**Finding the share of Sc replaced by Al that gives Sc3GaO6 (R3) the wanted volume per atom**

We want the share of Sc replaced by Al at which Sc3GaO6 (R3) has a volume per atom of 11.23 Å³, within 0.10 Å³. The calculations for this are done with SevenNet-0+D3(BJ) in SevenNet 0.13.0. One practical point before we go on: calculations can be done only at 0, 33.3, 66.7 and 100 %.

We start at 66.7 % and get 9.56 Å³. That is too low, and one run alone does not tell us which way to go, so we make a second run at 100 %. It gives 8.90 Å³. That moved the value away from the target. So we turn around and try 33.3 %, which gives 10.32 Å³. The value moved towards the target but did not reach it, so we continue to 0 % and get 11.25 Å³. We have hit the target of 11.23 Å³ closely enough, so no more runs are needed. In total the search took four runs. An interpolation between the runs puts the exact value of 11.23 Å³ at about 0.7 %.